## Finding the pressure that gives AgAsSe2 (R-3m) a chosen volume per atom

Which pressure gives AgAsSe2 (R-3m) a volume per atom of 20.397 Å³? We accept any result within 0.030 Å³. To find out, we run PBEsol calculations in VASP. Keep in mind that only a few settings are available. They are 0, 0.5, 1, 1.5 and 2 GPa.

At 0 GPa, the first calculation yields 20.578 Å³. The current value is too high. Here the physics helps, since pressure lowers the volume per atom. The next setting is therefore 1 GPa. It gives 20.324 Å³.

The last two runs define a straight line. That line hits the target near 0.71 GPa. We run at 0.5 GPa, the nearest setting, and obtain 20.449 Å³. The settings 0.5 GPa and 1 GPa are neighbours. The target of 20.397 Å³ lies between their results. Neither result is within the tolerance, though. The closer one is 0.5 GPa, with 20.449 Å³. A straight line between the two results reaches the target at about 0.71 GPa.